### Finding the right pressure for a chosen basal-plane thermal expansion coefficient at 300 K in TiAl3 (I4/mmm)

We look for the pressure that gives TiAl3 (I4/mmm) a basal-plane thermal expansion coefficient at 300 K of 7.90 ×10⁻⁶/K, within 0.20 ×10⁻⁶/K. Each run is a PET-OMAD-S calculation in UPET. Runs were possible at a fixed set of settings only. These were 0, 1.5, 3 and 6 GPa.

The first run is at 0 GPa. It gives 12.30 ×10⁻⁶/K. The search began at an extreme setting. The result came out too high. Only settings on one side can bring it down, so 1.5 GPa is next. The new value is 11.47 ×10⁻⁶/K.

We keep going the same way, to 3 GPa. That gives 9.52 ×10⁻⁶/K. This is closer, but not there yet. We push on to 6 GPa and get 8.03 ×10⁻⁶/K. That is within the tolerance, and the search ends.